## Tuning the volume per atom of Ga (Cmce) by adjusting the strain along [010] under uniaxial stress

Which strain along [010] under uniaxial stress gives Ga (Cmce) a volume per atom of 19.310 Å³, within 0.009 Å³? To find out, we ran PBEsol calculations in GPAW at several settings. Only the settings -2.4, -1.6, -0.8 and 0 % were available for the runs.

The first run, at −2.4 %, gives 19.204 Å³. With the value too low, the choice of the next setting follows from the fact that stretching a crystal usually gives it more volume. Accordingly, −1.6 % is tried next, and it yields 19.252 Å³. Based on a linear estimate through the last two runs, the target should lie at about −0.63 %. At −0.8 %, the nearest available setting, the result is 19.316 Å³. This lies within the tolerance, which completes the search.